Which of 14 crystals that contain silicon has a density of 6.89 g/cm³, to within 0.30 g/cm³? Each candidate is calculated in turn with PBE in VASP 6.6.1.

The table below gives the known mean atomic mass of every candidate.

| candidate | structure | mean atomic mass (u) |
|---|---|---|
| Pd3PtSiGe3 | Imm2 | 95.0 |
| ZrHfFe2Si2 | P-62m | 72.9 |
| Nb3Si | Pm-3n | 76.7 |
| HfIrSi2 | Pmma | 106.7 |
| Cu6SiSn | Pmm2 | 66.0 |
| Ni3PdPt2Si3 | Amm2 | 84.1 |
| Co4Ni4Si3Ge | Pm | 52.3 |
| CdSiO3 | R32 | 37.7 |
| CoSi | CsCl type | 43.5 |
| NaLi2Si | I4/mmm | 16.2 |
| ZrTiSi4 | F222 | 41.9 |
| Ti4Si3Ge | R3 | 43.5 |
| Ni7Si4 | P-6m2 | 47.6 |
| CrSi2 | fluorite | 36.1 |

The choice is guided by earlier results for crystals that contain silicon: in these, the density is mostly higher where the mean atomic mass is higher.

1. The search starts with Ti4Si3Ge, which gives 4.64 g/cm³.
2. This is too low, so a crystal with a higher mean atomic mass is tried next: Cu6SiSn, whose mean atomic mass is 66.0 u. It gives 8.17 g/cm³.
3. Drawing a straight line through the two latest results gives a mean atomic mass of about 57.8 u. Co4Ni4Si3Ge, with 52.3 u, is the nearest of those remaining and gives 7.84 g/cm³.
4. As the result is too high, the search moves to a lower mean atomic mass, choosing Ni7Si4 (47.6 u). This gives 6.83 g/cm³.

The search is complete after four runs, as this is the crystal sought.